# Finding the strain along [1-100] under uniaxial stress that gives HfTeSe (P3m1) a wanted Fermi velocity

At which strain along [1-100] under uniaxial stress does the Fermi velocity of HfTeSe (P3m1) reach 3.868 ×10⁵ m/s, within 0.050 ×10⁵ m/s? We answer this with PBE calculations in SIESTA. The crystal structures were relaxed beforehand with another method, PBE+D3(BJ). The choice is limited to -3, -1.5, 0, +1.5 and +3 %, the only settings at which runs can be made.

At 0 %, the first result is 4.106 ×10⁵ m/s.

That is too high, and one run does not show which way to go, so we try +3 %. It gives 3.701 ×10⁵ m/s.

From the last two runs, a linear estimate puts the target at about +1.8 %. At +1.5 %, the nearest available setting, the result is 3.882 ×10⁵ m/s.

That is close enough to 3.868 ×10⁵ m/s, so we stop.